# Density of ZrHfO4 (Cmmm) as a function of pressure

Question: at which pressure does the density of ZrHfO4 (Cmmm) reach 7.473 g/cm³, within 0.020 g/cm³? We answer this with SevenNet-0+D3(BJ) calculations in SevenNet. The list of possible settings is fixed: 0, 4, 8 and 12 GPa. Runs at other settings are not possible.

We start at 0 GPa. The result is 7.192 g/cm³. The last result is too low. The relevant physics is that pressure raises the density. 4 GPa lies on the side this suggests. Its result is 7.337 g/cm³.

From a linear estimate, the target lies at about 7.8 GPa. We pick 8 GPa, the nearest available setting, and get 7.471 g/cm³. This matches 7.473 g/cm³ within the tolerance. No further runs are needed.

The runs above are summed up in the next table. Rows follow the order of the runs.

```
pressure (GPa),density (g/cm³)
0,7.192
4,7.337
8,7.471
```